We want to find the biaxial strain in the (0001) plane at which the density of ZrSnTe4 (P-3m1) reaches 6.194 g/cm³, within 0.005 g/cm³. We answer this with calculations using r2SCAN+D3(BJ) in VASP. The runs are limited to -0.5, 0, +0.5 and +1 %.

The first result, at -0.5 %, is 6.290 g/cm³. The result was too high, so the setting had to change. From physics, stretching a crystal usually lowers its density. This points to +0.5 %, which gave 6.227 g/cm³.

Fitting a straight line to the last two runs, we expect the target at about +1.02 %. We run at +1 %, as close as we can get. The result is 6.197 g/cm³. This is within the tolerance of the target, so the search ends.